Finding the number of layers that gives CdI2 (CdI2 type) the wanted minimum direct gap

For CdI2 (CdI2 type), we search for the number of layers that gives a minimum direct gap of 2.526 eV, with a tolerance of 0.020 eV. The calculations use LDA in GPAW 26.7.0. Structure relaxation was done beforehand, using PBE+D3(BJ). Runs can only be done at the following settings: 1, 2, 3 and 4 layers.

At 4 layers, our first calculation gives 2.361 eV. The first run used the setting at one end of the range, and its result was too low. That leaves only the settings on one side, so the next run uses 3 layers, which gives 2.427 eV. Still short of the target, though moving the right way. At 2 layers, further along, the result is 2.522 eV. This is within the tolerance of the target, so the search stops here.

Below is the full list of runs, kept in the order in which they were made.

| layers | minimum direct gap (eV) |
|---|---|
| 4 | 2.361 |
| 3 | 2.427 |
| 2 | 2.522 |